We determine the share of P replaced by As at which the mean nearest-neighbour distance of BP (zinc blende) reaches 1.9645 Å within 0.0060 Å, using MACE-MPA-0 calculations in MACE. Runs are available at 0, 25, 50, 75 and 100 % and at no intermediate values.

A first calculation at 50 % returns 2.0039 Å. Above target after one run, the search continues at 75 %, with a result of 2.0215 Å. The wrong direction was taken last time. A run at 0 % returns 1.9609 Å. The result agrees with the target of 1.9645 Å within the tolerance, and the search is complete.